**Finding a wanted band gap among crystals of two elements**

Question: which of 9 crystals of two elements has a band gap of 0.6 eV, within 0.1 eV? The band gap is calculated with LDA in PySCF 2.15.1, one candidate at a time. The geometries used here were relaxed with r2SCAN beforehand. Each candidate's mean atomic mass is known beforehand and listed below.

```
candidate,mean atomic mass (u)
Si3N4 (Fd-3m),20
InN (rock salt),64
AlSb (Cmcm),74
AlRu (CsCl type),64
Sn3N4 (Fd-3m),59
AlSb (wurtzite),74
LaCl3 (P6_3/m),61
SiSn (Pnnm),73
BaGe3 (R-3m),89
```

For crystals of two elements, earlier results suggest that the band gap is mostly smaller where the mean atomic mass is higher, so the choice follows the mean atomic mass.

First up is BaGe3, at 0.0 eV.

Since the result falls short of the target, the next candidate is chosen with a lower mean atomic mass. This is AlSb (Cmcm), with a mean atomic mass of 74 u, and its calculation yields 0.0 eV.

The result is too low. Next comes InN, whose mean atomic mass is lower (64 u). It gives 0.0 eV.

To go up, the next choice is Sn3N4, whose mean atomic mass of 59 u is lower. It gives 0.6 eV.

With this result the search has found its crystal, after four runs.